## ZrSnN2Cl2 (single layer): the biaxial strain in its plane required for a prescribed ionisation energy

We sought the biaxial strain in its plane at which the ionisation energy of ZrSnN2Cl2 (single layer) reaches 7.86 eV, within 0.01 eV, using HSE06@PBE calculations in GPAW. The crystal structures used in these calculations had previously been relaxed at the PBEsol level. Runs can be carried out only at -2, -1, 0, +1 and +2 %, with no intermediate settings.

Starting at 0 %, we obtain 7.80 eV. Being too low, this value called for a second run to establish the direction, and at -1 % we find 7.76 eV. The last step went in the wrong direction, so the next run was made on the other side, at +1 %, giving 7.83 eV. The linear estimate based on the last two runs is about +1.9 %, and the closest setting that can be used, +2 %, gives 7.86 eV. This value is within the tolerance, so the search ends after four runs.